Finding the pressure at which Si3GeC2 (Cmc2_1) reaches a wanted lattice parameter b

We look for the pressure at which Si3GeC2 (Cmc2_1) has a lattice parameter b of 20.09 Å (to within 0.04 Å), using PBEsol in VASP 6.6.1. Runs can be performed at 0, 4, 8 and 16 GPa, but not at any intermediate setting.

Our first run is at 0 GPa and gives 20.40 Å.

The value we have is too high, and pressure usually shortens the lattice parameters. This places the next run at 4 GPa, which returns 20.10 Å.

This lies within the tolerance, which completes the search.